### Determination of the pressure at which TiMoCN (R3m) attains a specified lattice parameter c

The task is to find the pressure at which TiMoCN (R3m) has a lattice parameter c of 14.861 Å, to within 0.007 Å. The answer is sought through PBEsol calculations in VASP 6.6.1. Runs can be performed only at 0, 3, 6 and 9 GPa.

The search begins at 0 GPa, which gives 14.952 Å. The value so far is too high. Since pressure usually shortens the lattice parameters, the next setting is 3 GPa, which gives 14.904 Å.

Drawing a straight line through the two latest results gives roughly 5.7 GPa. The run is made at 6 GPa, the nearest available, and returns 14.859 Å. The result meets the target within the tolerance, and the search stops here, after three runs.